# A target maximum zone-centre phonon frequency without LO shift among crystals of space group P6/mmm

The question is which of 9 crystals of space group P6/mmm reaches a maximum zone-centre phonon frequency without LO shift of 404.60 cm⁻¹, to within 9.00 cm⁻¹. Each candidate is calculated separately with MACE-MPA-0, using MACE 0.3.16. The table below lists the mean nearest-neighbour distance for each candidate. These values come from earlier calculations.

| candidate | mean nearest-neighbour distance (Å) |
|---|---|
| In2Ni3Sn | 2.6355 |
| CaZrPd6Si4 | 2.5931 |
| TiB2 | 1.9602 |
| Ag2Bi | 2.9591 |
| LaIr5 | 2.7429 |
| LaRu3As2 | 2.6345 |
| SrEuAl6Ru4 | 2.6587 |
| ZrPt6Si6 | 2.5164 |
| MgGa6Fe6 | 2.5435 |

Among crystals of space group P6/mmm, a larger mean nearest-neighbour distance mostly goes with a lower maximum zone-centre phonon frequency without LO shift, as earlier results show. We use this to choose among the candidates. We start with SrEuAl6Ru4, which gives 324.78 cm⁻¹. This is too low, so the next candidate should have a smaller mean nearest-neighbour distance. We take MgGa6Fe6, whose mean nearest-neighbour distance is 2.5435 Å. It gives 276.00 cm⁻¹. Against the expected tendency, MgGa6Fe6 moved the result away from the target. The mean nearest-neighbour distance alone does not determine the outcome. The search goes on. To raise the result, we choose a smaller mean nearest-neighbour distance. The candidate ZrPt6Si6 (2.5164 Å) gives 400.42 cm⁻¹. This matches the target of 404.60 cm⁻¹ within the tolerance, so this crystal is the one we are looking for.